For Pd8SiGe3 (Pmm2), the question is which pressure brings the lattice parameter b to 5.3866 Å, within 0.0080 Å. Runs with LDA in SIESTA settle it. For this question the available settings are 0, 4, 8 and 16 GPa, and the answer must be drawn from among them.

We begin at 0 GPa and obtain 5.4782 Å.

It helps here to recall that pressure usually shortens the lattice parameters. The value obtained so far is too high, so the next run uses 4 GPa, on the side this indicates, and yields 5.4291 Å.

By a linear estimate from the two latest runs the target lies at about 7.5 GPa, so the next run is made at 8 GPa, the nearest setting available. It gives 5.3877 Å.

The target of 5.3866 Å is thus met within the tolerance, and the search ends.